CoSn (P6/mmm): the shear strain between [0001] and [11-20] that gives a mean nearest-neighbour distance of 2.5679 Å within 0.0008 Å is sought. Each run uses PBEsol in GPAW. Runs are possible only at 0, +0.75, +1.5 and +2.25 %.

First run at +2.25 % gives 2.5625 Å. Starting at an end of the range gave a value that was too low. That leaves settings on one side only. The next run uses +1.5 % and gives 2.5678 Å. The target is met within tolerance after two runs. No further runs.